**Which strain along [111] under uniaxial stress brings TaAg3 (Cu3Au type) to the target volume per atom?**

At which strain along [111] under uniaxial stress does the volume per atom of TaAg3 (Cu3Au type) come to 16.977 Å³, within 0.020 Å³? We answer this with EAM calculations in LAMMPS. The settings we can compute are limited to -1.5, 0, +1.5 and +3 %.

Our first run is at +3 % and gives 17.377 Å³.

The value so far is too high. Since stretching a crystal usually gives it more volume, the next setting to try is 0 %, which gave 17.096 Å³.

A linear estimate based on the last two runs gives about -1.3 %. The closest available choice is -1.5 %, which yields 16.982 Å³.

That is inside the tolerance for a target of 16.977 Å³, so we stop after three runs.

Here is a summary of all the runs above, listed in the order we ran them.

<table>
<tr><th>strain (%)</th><th>volume per atom (Å³)</th></tr>
<tr><td>3</td><td>17.377</td></tr>
<tr><td>0</td><td>17.096</td></tr>
<tr><td>-1.5</td><td>16.982</td></tr>
</table>